**Setting the volume per atom of In2CdSnSb4 (Cm) by biaxial strain in the (001) plane**

At what biaxial strain in the (001) plane does the volume per atom of In2CdSnSb4 (Cm) come to 34.247 Å³, to within 0.040 Å³? I looked for it with PBEsol, run in VASP. The runs are limited to -0.75, 0, +0.75 and +1.5 %.

The first run, at 0 %, gives 34.503 Å³. Right now the value is too high. Since stretching a crystal usually gives it more volume, I moved to -0.75 %. The value there is 34.241 Å³. That is within the tolerance, so the search stops here.